The question is which of 9 crystals of space group R3m reaches a minimum direct gap of 3.22 eV, with a tolerance of 0.09 eV. HSE06 calculations in VASP test one candidate at a time. The crystal structures were relaxed beforehand with PBE. Each candidate comes with a known mean atomic mass:

```
candidate	mean atomic mass (u)
AlAuAsCl	84
ScZnGaO4	35
AlAuAsI	106
AlInO3	38
Cu3TeS3Cl	56
MgZn3HgTe5	106
NaCu3SO	44
AlAuAsBr	95
RbTaO3	63
```

Earlier results for crystals of space group R3m link mean atomic mass and minimum direct gap: where the mean atomic mass is higher, the minimum direct gap is mostly smaller. This rule guides the search. Calculated first, ScZnGaO4 gives a minimum direct gap of 3.97 eV. The result is too high. Next is Cu3TeS3Cl, whose mean atomic mass is higher at 56 u, and it gives 1.97 eV. By a straight line through the last two results, the target lies at a mean atomic mass of roughly 43 u. Next is NaCu3SO (44 u), with a result of 3.28 eV. Its result matches the target of 3.22 eV within the tolerance, and the search stops after three runs.